# Selecting from crystals that contain gallium by their minimum direct gaps

Which of 15 crystals that contain gallium has a minimum direct gap of 0.755 eV, within 0.100 eV? To answer this, revTPSS calculations are run in VASP on one candidate after another. Before these calculations, the structures were relaxed with a different method, PBEsol. For all candidates the mean atomic mass is available in advance, as shown below.

```
candidate          mean atomic mass (u)
AlGaInAs3 (P3m1)                   72.7
Ga5SbAs4 (Cm)                      77.0
GaIn2B3N6 (Cm)                     34.7
AlGaIn2N4 (Pm)                     47.8
GaIn2As2P (Cm)                     80.0
AlGa2SbP2 (I-4m2)                  58.4
Y2GaInN4 (R3m)                     52.3
ScGaN2 (R-3m)                      35.7
GaInS3 (C2/m)                      56.1
Ga2S3 (Cc)                         47.1
Ga2BP3 (P3m1)                      40.5
GaInO3 (R3c)                       46.5
ScGa2In3N6 (Cm)                    51.1
Ga3In2As5 (I-4m2)                  81.3
ScAl2GaN4 (Pm)                     28.1
```

Among crystals that contain gallium, earlier results show that those with a higher mean atomic mass mostly have a smaller minimum direct gap. This trend guided the choice of candidates.

The first calculation is made for ScGaN2 and gives 2.942 eV.

With the result too high, AlGaInAs3 is chosen next for its higher mean atomic mass of 72.7 u. It gives 0.334 eV.

With the result too low, GaInS3 is chosen next for its lower mean atomic mass of 56.1 u. It gives 0.546 eV.

A straight line through the last two results puts the target at a mean atomic mass of about 39.7 u. Of the remaining candidates, Ga2BP3 comes nearest, with 40.5 u, and it gives 0.979 eV.

A linear estimate from the two most recent results places the target near a mean atomic mass of 48.6 u. Among the crystals left, AlGaIn2N4, with 47.8 u, is closest and yields 0.823 eV.

This crystal is therefore the one that was sought, found after five runs.